**Locating the strain along [010] under uniaxial stress at which Ti3GeO8 (Pm) attains a prescribed uniaxial stress**

This section follows a search for the strain along [010] under uniaxial stress that gives Ti3GeO8 (Pm) a uniaxial stress of 1.35 GPa, within 0.20 GPa, the uniaxial stress being calculated with PET-OMAD-S in UPET 0.3.1. At our disposal are runs at the settings -2, -1, +1 and +2 % and at no others, and it is within this set that the answer has to be found.

Starting at +2 %, one obtains 2.96 GPa.
It is known that more stretching needs more tensile stress. With the current value too high, this fixes the side on which the search must continue, and the run with −1 % returned −1.09 GPa.
Taking the last two results as lying on a straight line gives an estimate of about +0.8 % for the target. The closest setting available is +1 %, where the calculation gives 1.44 GPa.
With this value inside the tolerance, the search comes to an end.

For reference, the table below lists every run discussed so far, arranged in the sequence in which each was made.

```
strain (%)	uniaxial stress (GPa)
2	2.96
-1	-1.09
1	1.44
```